The biaxial strain in the (001) plane is to be found at which SiGeO4 (Cmmm) has a band gap of 2.58 eV, within 0.02 eV. Calculations are done with PBE in VASP. Only the settings -0.8, 0, +0.8 and +1.6 % can be used for runs.

The search begins at -0.8 %, which gives 2.79 eV. An extreme setting was used first and produced a result above the target. Only one side of the range is left to search. 0 % gave 2.70 eV.

A straight line through the two latest results meets the target at about +1.07 %. The setting +0.8 % is taken as nearest and gives 2.61 eV. The step went the right way and fell short, so +1.6 % is tried next. It gives 2.53 eV. No available setting satisfies the tolerance. +0.8 % and +1.6 % are neighbours whose results enclose 2.58 eV, but neither is close enough. +0.8 % is the closest, with 2.61 eV. Linear interpolation between them gives about +1.10 %.